### Finding the pressure that gives CuScO2 (R-3m) a target mean nearest-neighbour distance

Using CHGNet 0.3.0 in the chgnet package, the pressure was adjusted from run to run to bring the mean nearest-neighbour distance of CuScO2 (R-3m) to 1.904 Å, within 0.001 Å. The available settings are limited to 0, 1.5, 3, 4.5 and 6 GPa.

A first calculation at 0 GPa returns 1.916 Å. The current value is too high, and pressure usually brings the atoms closer together. The search therefore continued with 1.5 GPa, which produced 1.909 Å. A straight line through the last two runs reaches the target at about 2.6 GPa. The nearest available setting is 3 GPa, which gives 1.904 Å. That lies close enough to 1.904 Å, and the search stops after three runs.

The following table sets out each of these runs in turn, from first to last.

```
pressure (GPa)  mean nearest-neighbour distance (Å)
0                                             1.916
1.5                                           1.909
3                                             1.904
```